At what biaxial strain in the (100) plane does WMo2 (Fmmm) reach a density of 12.96 g/cm³, within 0.03 g/cm³? Calculations with rev-vdW-DF2 in CP2K can answer that, as follows. Only the following settings can be run: -2, -1, 0, +1 and +2 %.

Starting at 0 %, the calculation gives 13.14 g/cm³. So far the result is too high, and because stretching a crystal usually lowers its density, the search moves to +2 %. That run gives 12.80 g/cm³. Drawing a straight line through the last two points puts the target near +1.1 %. I used +1 %, the closest available setting, and got 12.97 g/cm³. That counts as a match for the target, and the search is finished after three runs.

Here are all the runs described above, in the order they were made:

| strain (%) | density (g/cm³) |
|---|---|
| 0 | 13.14 |
| 2 | 12.80 |
| 1 | 12.97 |